We seek, among 15 crystals that contain lutetium, one whose formation energy is −0.9324 eV/atom within 0.1000 eV/atom, calculating the formation energy of one candidate at a time with PBEsol in VASP. Mean nearest-neighbour distance of the candidates, from earlier calculations:

```
candidate     structure  mean nearest-neighbour distance (Å)
Lu2VAsS8          I-4m2                                 2.26
LuYAl2O6             R3                                 2.00
Lu6ZnSnC2        P4/mmm                                 2.53
Lu3MgO            Pm-3m                                 2.52
Lu2O3              R-3c                                 2.16
Cs2LuAgI6         Fm-3m                                 3.18
LuAl2InO6            R3                                 1.93
LuCuNCl            P3m1                                 2.09
LiLu4CuAg2S8         Cm                                 2.42
LuNbS4            I-4m2                                 2.45
Lu2CoRu5B4         Cmmm                                 2.27
LuYMg6           P4/mmm                                 3.24
CeLu2YO6            R32                                 2.17
LuPt2Si2         I4/mmm                                 2.51
LuYGa2O6           Imm2                                 2.01
```

Earlier results for crystals that contain lutetium show that those with a larger mean nearest-neighbour distance mostly have a higher formation energy. This guides the choice among the candidates.

Starting with LuAl2InO6, the formation energy comes out as −2.9050 eV/atom.

Too low, so a crystal with a larger mean nearest-neighbour distance is next: Lu6ZnSnC2, with mean nearest-neighbour distance 2.53 Å. It gives −0.5660 eV/atom.

A straight line through the last two results puts the target at a mean nearest-neighbour distance of about 2.44 Å. Nearest among those left: LuNbS4 (2.45 Å), which gives −1.2143 eV/atom.

The linear estimate for the mean nearest-neighbour distance is about 2.48 Å, and of the remaining candidates LuPt2Si2 comes nearest, with 2.51 Å. It gives −1.0071 eV/atom.

The target is −0.9324 eV/atom, and this crystal meets it. Total: four runs.